The target is a maximum atomic spin moment of 3.4 μB, within 0.1 μB, among 10 crystals of space group Amm2. Calculations with PBEsol in Quantum ESPRESSO 7.5 were done for one candidate at a time. The table below lists the mean nearest-neighbour distance of each candidate, taken from earlier calculations.

| candidate | mean nearest-neighbour distance (Å) |
|---|---|
| Fe3CoCuPd | 2.4882 |
| VWO5 | 1.8679 |
| Co2NiPt | 2.4844 |
| SrFeCuO3 | 2.0097 |
| MnFePd3Pt3 | 2.7073 |
| Ta2VRu3Si3 | 2.4712 |
| VMnAl2B2 | 2.0426 |
| Fe2Co2NiPt | 2.4997 |
| Mn2NiPd3Ge3 | 2.5129 |
| MnFeNi9Pt | 2.4569 |

The choice of candidates was guided by earlier results for crystals of space group Amm2, in which a larger mean nearest-neighbour distance is mostly accompanied by a larger maximum atomic spin moment. The search started with SrFeCuO3, giving a maximum atomic spin moment of 2.8 μB. The result falls short of the target, so VMnAl2B2 was chosen for its larger mean nearest-neighbour distance (2.0426 Å). It gives 0.8 μB. This is further from the target than before, despite the mean nearest-neighbour distance of VMnAl2B2, so the mean nearest-neighbour distance alone cannot guide the search. I carried on nonetheless. Since the result is too low, I moved to MnFePd3Pt3, whose mean nearest-neighbour distance is larger at 2.7073 Å, and this gives 3.8 μB. The value is above the target, so the next candidate has a smaller mean nearest-neighbour distance. This is Mn2NiPd3Ge3 (2.5129 Å), which gives 3.4 μB. The result is within the tolerance of the target, which means this is the crystal being looked for. The search took four runs.